Target: a Fermi velocity of 3.086 ×10⁵ m/s for FeNiTe2 (P-3m1), give or take 0.009 ×10⁵ m/s. The setting to find is the biaxial strain in the (11-20) plane. Calculations are done with PBEsol in VASP 6.6.1. The available settings are -3.6, -2.4, -1.2 and 0 %. There are no runs at any other setting.

Starting point: -3.6 %, which gives 3.212 ×10⁵ m/s. We started at one end of the settings and landed too high. So the search continues on the only side left, with -1.2 %, giving 3.085 ×10⁵ m/s. That meets the target of 3.086 ×10⁵ m/s within the tolerance, which ends the search.